## Looking for the right transverse speed of sound among crystals that contain germanium

Goal: find, among 15 crystals that contain germanium, a crystal with a transverse speed of sound of 0.933 km/s, within 0.100 km/s. We run MACE-MPA-0 in MACE on one candidate at a time.

The table below collects the mean nearest-neighbour distance of the candidates, as found in earlier calculations.

| candidate | structure | mean nearest-neighbour distance (Å) |
|---|---|---|
| Si3Ge3Sn2 | Cm | 2.454 |
| Si18GeSn | Cm | 2.377 |
| CeNi4Ge | Cmmm | 2.502 |
| CoNi2PdGe4 | Pm | 2.380 |
| CdAu2GeTe4 | Amm2 | 2.746 |
| Ta2Mo2Si5Ge3 | Amm2 | 2.655 |
| SiGe2SnO8 | Imm2 | 1.867 |
| NiPd2PtGe2 | P-4m2 | 2.459 |
| NbGe2Sn | P-4m2 | 2.592 |
| ScRe6Ge6 | P6/mmm | 2.602 |
| Cu4Hg2GeSnTe8 | Amm2 | 2.657 |
| Mg2ZrGeO6 | R3 | 1.981 |
| HfSi3Ge2C2 | Cm | 2.059 |
| HfNiGe2 | Pmn2_1 | 2.477 |
| Hf4Si2GeSnO16 | P-4m2 | 1.810 |

So to pick the next candidate, we lean on what earlier results show for crystals that contain germanium: those with a larger mean nearest-neighbour distance mostly have a lower transverse speed of sound.

First up is Ta2Mo2Si5Ge3: 3.980 km/s.

The value being too high, the search turns to CdAu2GeTe4, which has a larger mean nearest-neighbour distance (2.746 Å). Its calculated value is 1.028 km/s.

That's within the tolerance of the target, so we have found our crystal.